**Picking a crystal from the crystals that contain germanium by its minimum direct gap**

I am searching 13 crystals that contain germanium for a minimum direct gap of 2.123 eV, within 0.080 eV, calculating one candidate at a time with HSE06 in the unnamed plane-wave code. I used structures relaxed beforehand with rVV10.

The table below gives the mean atomic mass of each candidate, which I already had.

| candidate | mean atomic mass (u) |
|---|---|
| Ge3Sn5O8 (Cm) | 58.71 |
| GeTe (R3m) | 100.11 |
| GeP (C2/m) | 51.80 |
| HgGe2Br6 (P-3m1) | 91.70 |
| GeBi2Te4 (R-3m) | 143.00 |
| Sc2Ge2Te5 (P-3m1) | 97.02 |
| GeBi4Te7 (P-3m1) | 150.15 |
| GeSn3O4 (Cm) | 61.59 |
| GeBiSbS4 (R3m) | 75.94 |
| Zn3GeO4 (R3m) | 41.60 |
| ScGe2SbTe5 (P3m1) | 105.55 |
| GeSnTeSe (R3m) | 99.48 |
| Sc3GeSbS7 (P3m1) | 46.14 |

For crystals that contain germanium, earlier results suggest that when the mean atomic mass is higher, the minimum direct gap is mostly smaller. That guides my next pick.

1. First run: ScGe2SbTe5, with a minimum direct gap of 0.670 eV.
2. The result is below the target, so I picked Sc3GeSbS7, with a lower mean atomic mass of 46.14 u. Result: 1.802 eV.
3. Below target. Next candidate: Zn3GeO4, mean atomic mass 41.60 u, which is lower. It gives 2.068 eV.

Close enough to 2.123 eV. This is the one.